**On the formation energy of crystals that contain molybdenum and the choice of a crystal with a set value**

Which of 8 crystals that contain molybdenum comes to a formation energy of -0.53 eV/atom, within 0.03 eV/atom, was determined through successive rVV10 calculations in the unnamed plane-wave code, one candidate per run.

The candidates are listed below together with their known mean atomic masses.

```
candidate  structure  mean atomic mass (u)
WMoSe4         P-6m2                 99.28
WMoTe2S2          Cm                 99.85
ZrW2MoTe8         Pm                131.30
ReMo3O12          Pm                 41.63
VMo3Te4S4         Pm                 81.45
WMo3S8         P-6m2                 60.68
Mo3Se2S4       P-3m1                 63.78
Mo3SnTe8        Pmm2                118.95
```

Earlier results for crystals that contain molybdenum show that those with a higher mean atomic mass mostly have a higher formation energy, and this trend guided the choice.

Starting with WMoTe2S2, the calculation gives a formation energy of -0.49 eV/atom. Too high a value calls for a lower mean atomic mass, so WMoSe4, with 99.28 u, follows and gives -0.53 eV/atom. This crystal is therefore the one that was sought, and the search ended there.